## Search for a prescribed mean nearest-neighbour distance among crystals that contain tin

Among 11 crystals that contain tin, we seek one with a mean nearest-neighbour distance of 2.22 Å ± 0.03 Å, computing candidates in turn with WC using SIESTA. The mean atomic mass, already known, is listed for each candidate:

```
candidate     structure  mean atomic mass (u)
Zn2Sn      antifluorite                    83
Si2GeSn            P3m1                    62
LaSn2Pb          P4/mmm                   146
GeSnO4             Pmmm                    43
Li13Sn5           P-3m1                    38
ZrTi2SnO8           I-4                    36
Ge2Sn5C3           P3m1                    77
CuAg2Sn3           R-3c                   106
Si5Sn2C            Cmm2                    49
ZnSnAs2           I-42d                    83
SnGeSiC             R3m                    58
```

For crystals that contain tin, earlier results link a higher mean atomic mass mostly to a larger mean nearest-neighbour distance. This guides the selection.

1. We start with ZrTi2SnO8, whose mean nearest-neighbour distance comes out as 1.90 Å.
2. The result falls short of the target. Next is Si2GeSn, with a higher mean atomic mass of 62 u, which yields 2.47 Å.
3. A straight line through the last two results puts the target at a mean atomic mass of about 51 u. Of the remaining candidates, Si5Sn2C (49 u) comes nearest and gives 2.21 Å.

This crystal fulfils the requirement, and the search is complete after three runs.